Among 14 crystals that contain germanium, we search for one with an effective electron mass of 0.459 mₑ, within 0.010 mₑ. Candidates are calculated one at a time with LDA in VASP.

Earlier calculations give the band gap of each candidate, listed below.

```
candidate	structure	band gap (eV)
Si5Ge2SnC4	R3	0.437
ScNbSiGeO8	I-4m2	3.223
SiGe3O8	C2	3.502
ZrGeO4	Pmmn	1.290
Hf3Ge3N8	Pm	1.521
HfGeO4	I4_1/amd	4.044
HfSiGeO6	P2	4.375
Li4Si3GeO10	P1	4.590
Si4GeC5	R3m	1.157
La2Ag2Ge3O10	I4/mmm	0.367
AlGeTe3	P-31m	0.770
Zn2SiGeN4	Pc	2.909
Hf2SiGeO8	I-4m2	4.742
HfSiGe2O8	C2/m	2.548
```

Among crystals that contain germanium, a larger band gap has mostly gone with a larger effective electron mass in earlier results. The search uses this as a guide.

1. HfSiGeO6 comes first and gives 0.609 mₑ.
2. The value is above the target. A candidate with a smaller band gap, HfGeO4 at 4.044 eV, gives 0.462 mₑ.

This lies within tolerance, so this crystal is the one sought.